HfCo2Si2 (I4/mmm): pressure required for a given shear modulus

The pressure at which the shear modulus of HfCo2Si2 (I4/mmm) equals 121 GPa, to within 1 GPa, is found by calculations in VASP 6.6.1 with PBEsol. The set of settings for which results can be obtained is limited to 0, 2, 4 and 6 GPa.

At 0 GPa, the first run yields 114 GPa. The first run, made at the end of the available range, gave too low a value. This leaves the settings on one side only. Of these, 2 GPa is next, and it yields 118 GPa.

The linear estimate from the last two runs is about 3.5 GPa. The next run is at the nearest setting, 4 GPa, and gives 121 GPa. The deviation from the target 121 GPa is within the tolerance. The search ends here.